The aim is to find the strain along [0001] under uniaxial stress at which the density of LaLuO3 (P3m1) comes to 8.343 g/cm³, within 0.007 g/cm³. Calculations with PBEsol in CP2K 2026.2 are used for this. Calculations are possible at -1, 0, +1 and +2 % and at no other settings.

A first run is made at -1 %. It gives 8.384 g/cm³.

The value obtained is too high. Physically, stretching a crystal usually lowers its density. The search accordingly proceeds to +1 %, with a result of 8.294 g/cm³.

From a straight line through the last two points, about -0.1 % is expected to meet the target. The nearest setting is 0 %, and it gives 8.340 g/cm³.

This is within the tolerance, and the search ends here.